# Which pressure gives MgCu2 (cubic Laves) the density I want

I wanted the pressure at which MgCu2 (cubic Laves) has a density of 6.646 g/cm³, to within 0.050 g/cm³. To find it, I ran PBE in GPAW. The only settings available for runs are 0, 5, 10, 15 and 20 GPa.

I began with 0 GPa and got 5.720 g/cm³.

The result so far is too low. Since pressure raises the density, I moved to 5 GPa, which gives 6.006 g/cm³.

The linear estimate from the last two points is about 16.2 GPa. I ran the closest available setting, 15 GPa, and got 6.469 g/cm³.

From a linear estimate over the last two runs, the target should be near 18.8 GPa. The nearest setting I can use is 20 GPa: 6.666 g/cm³.

This lies within the tolerance, which ends the search after four runs.